The target is a longitudinal speed of sound of 5.02 km/s, with a tolerance of 0.10 km/s. The candidates are 8 crystals of three elements. The longitudinal speed of sound comes from PBE calculations in VASP 6.6.1, one crystal at a time.

Below is the volume per atom for every candidate. These values were calculated earlier.

```
candidate     structure  volume per atom (Å³)
CsTlI2            P-3m1                  52.5
Na3LiBr4          Pm-3m                  26.0
Cd3Hg2Te5           R3m                  36.5
ZnGeN2              R3m                  12.0
TiOsTe     half-Heusler                  19.6
ScPtSb     half-Heusler                  21.8
AgIrW2             Pmm2                  15.7
Cs2SiF6           Fm-3m                  20.7
```

Earlier results for crystals of three elements show that a larger volume per atom mostly goes with a lower longitudinal speed of sound. This guides the choice of candidates.

First candidate: TiOsTe, with a longitudinal speed of sound of 4.82 km/s.

Too low. AgIrW2 is chosen next for its smaller volume per atom of 15.7 Å³. The result is 4.89 km/s.

This is too low. A crystal with a smaller volume per atom is next: ZnGeN2, with 12.0 Å³. It gives 6.50 km/s.

This search ends with no crystal found. It used three runs. The wanted volume per atom is expected between 12.0 Å³ and 15.7 Å³, based on the results and the search rule. The candidates not yet computed all fall outside that range. The best result is 4.89 km/s, obtained for AgIrW2.